**Screening of crystals that contain zinc for a target elastic constant C11**

Which of 9 crystals that contain zinc has an elastic constant C11 of 245.3 GPa, within 9.0 GPa? Candidates are calculated one after another with PBE+D3, run in CP2K 2026.2.

Earlier calculations give the following values of formation energy for the candidates.

| candidate | structure | formation energy (eV/atom) |
|---|---|---|
| ZnO | wurtzite | −1.45 |
| ZnHg2Te3 | I-4m2 | −0.31 |
| ZnSiN2 | R3m | −0.59 |
| ZnIn2S4 | I-4 | −0.79 |
| ZnSnBr6 | R3 | −0.93 |
| ZnGeN2 | R3m | −0.09 |
| ZnSnN2 | P-4m2 | 0.01 |
| Cs2CaZnBr6 | Fm-3m | −1.90 |
| Sr2Zn4InTl | R-3m | −0.19 |

Among crystals that contain zinc, a higher formation energy has mostly gone with a higher elastic constant C11 in earlier results. The choice is guided by this. A first calculation, for ZnSnBr6, gives 43.0 GPa. Below target, so the next candidate has a higher formation energy: ZnSnN2 at 0.01 eV/atom, giving 250.5 GPa. The target of 245.3 GPa is met by this crystal. The search is complete after two runs.